Which of 8 crystals that contain tungsten has a density of 10.5 g/cm³, within 0.3 g/cm³? We calculate the density one candidate at a time with MACE-MPA-0 in MACE.

For every candidate, the mean atomic mass is already known and listed here.

```
candidate,mean atomic mass (u)
Cr3WO8 (Pm),39.0
TiRu2W (Pmma),108.5
TaCo6W (P4/mmm),89.8
Ti2V2WC5 (R-3m),44.2
VW2Si4Ge2 (Cm),75.1
TiWC (Pna2_1),81.2
Na3WN3 (Cc),42.1
Fe3WSb4 (P2/m),104.8
```

For crystals that contain tungsten, earlier results suggest a simple guide: a higher mean atomic mass usually comes with a higher density. Our first calculation is for Cr3WO8, and it gives a density of 5.6 g/cm³. We need to go up, so we try a higher mean atomic mass: TaCo6W at 89.8 u, which gives 12.5 g/cm³. Linear estimate from the last two results: a mean atomic mass of about 75.1 u. The nearest remaining candidate is VW2Si4Ge2, with 75.1 u, and it gives 9.0 g/cm³. A linear estimate from the last two results points to a mean atomic mass near 81.4 u. Among those left, TiWC is closest with 81.2 u, and its result is 10.7 g/cm³. That matches the target of 10.5 g/cm³, so this is the crystal we were looking for, found after four runs.